Search among crystals of three elements for a given maximum zone-centre phonon frequency without LO shift

Goal: find which of 13 crystals of three elements has a maximum zone-centre phonon frequency without LO shift of 647 cm⁻¹, within 20 cm⁻¹. The maximum zone-centre phonon frequency without LO shift is calculated for one candidate at a time with PET-OMAD-S in UPET. The candidates, with mean nearest-neighbour distance as known from earlier calculations:

| candidate | mean nearest-neighbour distance (Å) |
|---|---|
| Al5Sb3As2 (Imm2) | 2.5285 |
| AlB4Sb5 (Imm2) | 2.3080 |
| PdAsS (P2_13) | 2.3564 |
| LiRhO2 (R-3m) | 2.0789 |
| ZnSiN2 (P-6m2) | 1.9222 |
| Ga3In2P5 (R3m) | 2.4020 |
| Hg5Te2Se3 (R3m) | 2.6840 |
| CuInS2 (I-42d) | 2.3332 |
| NbAlC2 (P-6m2) | 2.1886 |
| Cu3SbTe4 (P-43m) | 2.6944 |
| TiNbCu4 (Amm2) | 2.5689 |
| InBi2N3 (Immm) | 2.3743 |
| ZrHfN2 (I4_1/amd) | 2.2382 |

Earlier results for crystals of three elements show that those with a larger mean nearest-neighbour distance mostly have a lower maximum zone-centre phonon frequency without LO shift. This guides the choice. The first candidate is InBi2N3. Its maximum zone-centre phonon frequency without LO shift comes out as 382 cm⁻¹. To raise the result, the next crystal has a smaller mean nearest-neighbour distance: ZnSiN2, at 1.9222 Å. Its calculation gives 642 cm⁻¹. The search ends here, with this crystal as the answer.